This entry tracks a search for the strain along [100] under uniaxial stress that brings the volume per atom of TiTaNb5Ru7 (Amm2) to 15.78 Å³, within 0.01 Å³, using PBE calculations in the unnamed code. Calculations are available only at the following settings: -2, -1, 0, +1 and +2 %.

A first calculation at +1 % yields 15.90 Å³. The value so far is too high. Since stretching a crystal usually gives it more volume, the next setting to try is -1 %, which gives 15.78 Å³. This is within the tolerance of the target, so the search stops here after two runs.